The mean nearest-neighbour distance of GaP (wurtzite) as a function of biaxial strain in the (10-10) plane

For GaP (wurtzite), the task is to locate the biaxial strain in the (10-10) plane that gives a mean nearest-neighbour distance of 2.3836 Å, with a tolerance of 0.0008 Å. The runs are done with PBE in VASP 6.6.1. The calculations can only be run at the following settings: -0.8, 0, +0.8 and +1.6 %.

The search begins at 0 %, where the value is 2.3805 Å.

Our current result is too low. We know from physics that stretching a crystal usually moves its atoms apart. This points to +1.6 % as the next setting, and the calculation gives 2.3859 Å.

From a straight line through the two latest points, the target should lie near +0.92 %. The closest setting available, +0.8 %, yields 2.3832 Å.

Since this lies within the tolerance, no further runs are needed. In total the search took three runs.